Calculations with PET-MAD-S 1.6 in UPET 0.3.1, performed for one candidate at a time, were used to find which of 16 crystals of space group P-3m1 has an elastic constant C33 of 300 GPa, within 10 GPa. The volume per atom of each candidate, known from earlier calculations, is listed in the following table.

```
candidate    volume per atom (Å³)
Li2LaYCu4P4                 15.56
Cs2NaI3                     48.35
W2MoO9                      13.65
GaTlAg2O4                   13.94
KAgI2                       35.19
Ba2MgF6                     16.54
InAuPd2                     17.26
Ta5MoC6                     10.97
Zr6CN5                      12.32
InAu3Bi4                    27.12
KAgF2                       16.65
Rb4TiPtF12                  16.06
InAu3Ge4                    20.76
Ge2SnS3                     21.48
HfW2MoN4                    10.43
YGe2Pb2                     28.57
```

Among crystals of space group P-3m1, a larger volume per atom has mostly gone with a lower elastic constant C33 in earlier results. The search was guided by this relation.

1. With Ta5MoC6 as the first candidate, the elastic constant C33 is 382 GPa.
2. With the value above the target, we turned to Rb4TiPtF12, whose volume per atom is larger at 16.06 Å³, giving 41 GPa.
3. From the last two results, a straight line meets the target at a volume per atom of roughly 12.19 Å³. Among those left, Zr6CN5 is nearest with 12.32 Å³, and its result is 358 GPa.
4. Following the linear estimate of about 13.00 Å³ for the volume per atom, the next candidate was W2MoO9 (13.65 Å³), which yields 298 GPa.

The target is reached for W2MoO9, at 298 GPa, after four runs in total.